Among 11 crystals of space group P-4m2 that contain sulfur, we looked for one with a band gap of 1.22 eV, within 0.06 eV. The band gap was calculated with AM05 in SIESTA, candidate by candidate. The mean atomic mass was already known for every candidate. It is listed below.

```
candidate	mean atomic mass (u)
Mg2TeS	52.07
Cd2SeS	83.96
CdHgS2	94.28
HgPbS2	117.98
Zn2TeS	72.60
Hg2SeS	128.05
Be2TeS	44.42
Pb2SeS	131.36
Mg2SeS	39.91
CdZnS2	60.48
Cd2TeS	96.12
```

Earlier results for crystals of space group P-4m2 that contain sulfur showed a pattern. Those with a higher mean atomic mass mostly had a smaller band gap. This guided the choice.

The first candidate was CdZnS2. Its band gap came out as 1.60 eV.

That was too high. So a crystal with a higher mean atomic mass came next: Zn2TeS, with 72.60 u. It gave 1.22 eV.

This was the crystal we were looking for. The search stopped.